We want to find the strain along [010] under uniaxial stress at which Rb2NiTe2 (Immm) has a density of 4.846 g/cm³, to within 0.005 g/cm³. The calculations are done with r2SCAN+rVV10 in the unnamed code. The runs can only be carried out at the following settings: -2, -1, 0, +1 and +2 %.

We start at 0 % and obtain 4.868 g/cm³. Known from physics: stretching a crystal usually lowers its density. With the current value too high, the search moves to +1 % and obtains 4.844 g/cm³. This lies within the tolerance around the target of 4.846 g/cm³, so the search ends after two runs. By interpolation between the runs, the setting for exactly 4.846 g/cm³ is about +0.92 %.